The pressure at which the lattice parameter c of HfTiO4 (Pmmn) reaches 10.169 Å within 0.030 Å is sought. It is determined by PBE calculations with VASP 6.6.1. The settings available for runs are limited to 0, 5, 10, 15 and 20 GPa.

The first run, at 5 GPa, gives 10.289 Å.

It is known that pressure usually shortens the lattice parameters. With the current value too high, 15 GPa was therefore chosen next, and 10.037 Å was obtained.

Linear estimation from the last two runs gives about 9.8 GPa. The run is made at 10 GPa, the closest available, with the result 10.150 Å.

The target of 10.169 Å is thus met within the tolerance, and the search is concluded after three runs.